Here the question is which crystal among 9 crystals that contain germanium reaches a density of 4.57 g/cm³, within 0.20 g/cm³. We calculate the density candidate by candidate with SevenNet-l3i5 in SevenNet. We can use the mean atomic mass, which is already known for all candidates, and which the table below lists.

| candidate | structure | mean atomic mass (u) |
|---|---|---|
| Si6GeSnO16 | Immm | 26 |
| BaAg2GeSe3S | Cm | 87 |
| InPd2Ge | C222 | 100 |
| Cd2SiGeAs2P2 | P1 | 67 |
| SiGe | Pmm2 | 50 |
| ZrHfSiGe | Pmn2_1 | 93 |
| ZrGeN2 | R-3m | 48 |
| Mg4Hf2SiGeN8 | P1 | 42 |
| PtGe | Pnma | 134 |

Earlier results for crystals that contain germanium show that those with a higher mean atomic mass mostly have a higher density, and we use this to guide the choice of candidates.

As a first candidate we take SiGe, which gives 3.82 g/cm³.

That falls short of the target, so we move to Cd2SiGeAs2P2, which has a higher mean atomic mass of 67 u. The calculation gives 4.64 g/cm³.

The search among the crystals is complete, since this one meets the target of 4.57 g/cm³.